Matching a target electron affinity within films that contain chlorine

Problem: from 12 films that contain chlorine, find a crystal with an electron affinity of 1.373 eV (tolerance 0.100 eV). The electron affinity is computed with PBE in GPAW 26.7.0 for one candidate at a time.

The mean nearest-neighbour distance of each candidate is known from earlier calculations and is listed below.

```
candidate	crystal structure	film	mean nearest-neighbour distance (Å)
Na3I2Cl(11-20)	P-3m1	8.8 Å	2.92
Tl3ICl2(11-20)	P-6m2	6.9 Å	3.06
CsKSnCl6(110)	F-43m	3.7 Å	2.67
Sr3Cl2F4(111)	–	10 Å, Cl at the surface	2.61
AgCl(001)	rock salt	16.8 Å	2.79
Cd2AsCl(11-20)	P3m1	9.0 Å	2.58
CsCl(001)	rock salt	7.1 Å	3.45
KCdCl3(010)	Pnma	4.1 Å	2.60
CuAgCl2(11-20)	P3m1	7.9 Å	2.34
KCl(110)	CsCl type	13.6 Å	3.29
CsGeBr2Cl(010)	Cm	4.0 Å	2.69
PbClF(11-20)	P6_3/mmc	4.3 Å	2.47
```

For films that contain chlorine, earlier results suggest that a larger mean nearest-neighbour distance usually comes with a smaller electron affinity, so the choice follows that trend.

The calculation for AgCl(001), the first candidate, gives an electron affinity of 4.544 eV. The result is above the target. The next candidate should have a larger mean nearest-neighbour distance, and CsCl(001) (mean nearest-neighbour distance 3.45 Å) gives 1.136 eV. The last two points, taken on a straight line, give about 3.40 Å as the mean nearest-neighbour distance for the target. The nearest remaining crystal is KCl(110), at 3.29 Å, and it yields 1.325 eV. This crystal is the one sought, and the search ends.